At what biaxial strain in the (110) plane does the maximum zone-centre phonon frequency without LO shift of AlCo (CsCl type) reach 353.6 cm⁻¹, within 0.2 cm⁻¹? Calculations with PET-MAD-S 1.6 in UPET 0.3.1 answer this. Calculations can be done for -0.5, 0, +0.5 and +1 % and for no other setting.

We start at 0 % and get 354.1 cm⁻¹. The value is too high, and one point gives no direction. A second run at -0.5 % gives 363.9 cm⁻¹. The last step went the wrong way. So we try +0.5 %, on the other side, and get 354.0 cm⁻¹. The step helped but fell short. Continuing to +1 % gives 353.5 cm⁻¹. This meets the target, 353.6 cm⁻¹, within the tolerance. The search took four runs.